At which biaxial strain in the (0001) plane does the volume per atom of Ba4Nb2O9 (P6_3/m) reach 18.1 Å³, within 0.1 Å³? Calculations with PET-MAD-S 1.6 in UPET 0.3.1 should answer this. Keep in mind that runs are restricted to 0, +0.8, +1.6 and +2.4 %.

The search begins at 0 %, with a result of 17.7 Å³.

So far the result is too low. We know that stretching a crystal usually gives it more volume. That points to +0.8 %, which gives 17.8 Å³.

The last step helped but fell short, so we go on to +1.6 %, which gives 17.9 Å³.

That was the right way, though not far enough. A run further on, at +2.4 %, gives 18.1 Å³.

This meets the target, and we stop.